Crystals that contain bromine: screening by maximum zone-centre phonon frequency without LO shift

The maximum zone-centre phonon frequency without LO shift of 9 crystals that contain bromine is calculated one candidate at a time, with PBEsol in GPAW, until one comes within 1.00 cm⁻¹ of 97.70 cm⁻¹.

For each candidate, the mean nearest-neighbour distance has been determined in earlier calculations:

| candidate | structure | mean nearest-neighbour distance (Å) |
|---|---|---|
| Cs2NaBr3 | P-3m1 | 3.3305 |
| CsGeI2Br | Pmmm | 3.0850 |
| KTlBr2 | P-3m1 | 3.2742 |
| CuAgBrCl | P3m1 | 2.3879 |
| Tl3I2Br | P4/mmm | 3.4944 |
| RbSn2AsBr2 | P-6m2 | 3.1097 |
| Ag3Br2Cl | P-6m2 | 2.7965 |
| RbK5Br6 | C2/m | 3.2559 |
| CuBr | zinc blende | 2.4298 |

Earlier results for crystals that contain bromine show that a larger mean nearest-neighbour distance mostly goes with a lower maximum zone-centre phonon frequency without LO shift. This tendency guided the choice of candidates.

1. The first calculation, for RbK5Br6, yields a maximum zone-centre phonon frequency without LO shift of 138.45 cm⁻¹.
2. The value exceeds the target. The next candidate therefore has a larger mean nearest-neighbour distance: Tl3I2Br, at 3.4944 Å, which gives 97.81 cm⁻¹.

Its value lies within the tolerance, and it is thus the crystal sought.